There are 10 crystals of space group Cmmm to choose from. We want one whose maximum zone-centre phonon frequency without LO shift is 908.1 cm⁻¹, within 30.0 cm⁻¹, and we calculate one candidate at a time with PET-OMAD-S in UPET. The bulk modulus of each candidate has been calculated before. These results are collected below.

| candidate | bulk modulus (GPa) |
|---|---|
| VGaO4 | 193 |
| ZrNb7N8 | 296 |
| TaWGe4 | 168 |
| Zr3VC4 | 234 |
| LaYPt4Si4 | 143 |
| Si3GeO8 | 269 |
| VWSi4 | 196 |
| Li3BiSe4 | 47 |
| Si3SnO8 | 257 |
| Rb6BrCl5 | 19 |

Among crystals of space group Cmmm, a higher bulk modulus has mostly gone with a higher maximum zone-centre phonon frequency without LO shift in earlier results. This helps us decide which candidate to try.

1. Our first calculation is for TaWGe4. The maximum zone-centre phonon frequency without LO shift is 234.0 cm⁻¹.
2. We are below the target, so the next crystal should have a higher bulk modulus. Si3GeO8 fits, with 269 GPa, and gives 887.6 cm⁻¹.

The result lies within the tolerance, so we have found the crystal we wanted after two runs.